Which of 8 crystals of three elements has a density of states near the Fermi level of 0.20 states/eV per atom, within 0.02 states/eV per atom? We calculate the density of states near the Fermi level with optB88-vdW in Quantum ESPRESSO, one candidate at a time. Before these calculations, the crystal structures had been relaxed with a different method, rev-vdW-DF2. Before starting, it helps to list what we already know: the mean atomic mass of every candidate.

| candidate | structure | mean atomic mass (u) |
|---|---|---|
| ReMoS4 | P-6m2 | 68.4 |
| NaSn2As2 | R-3m | 82.1 |
| GeSb2Te4 | R-3m | 118.1 |
| WPI | P-6m2 | 113.9 |
| BSbP2 | P-3m1 | 48.6 |
| GeTe3S | Cm | 97.5 |
| Si4GeC5 | R3m | 24.5 |
| NaAl2As2 | R-3m | 45.4 |

For crystals of three elements, earlier results suggest that a higher mean atomic mass usually goes with a higher density of states near the Fermi level. This helps us decide which candidate to try. We start with WPI. The calculation gives 0.66 states/eV per atom. Too high. The next candidate should have a lower mean atomic mass, so we take Si4GeC5, at 24.5 u, and get 0.17 states/eV per atom. To bring the value up toward the target, we try NaAl2As2, with a higher mean atomic mass of 45.4 u. The result is 0.20 states/eV per atom. This lies within the tolerance, so the search ends with this crystal.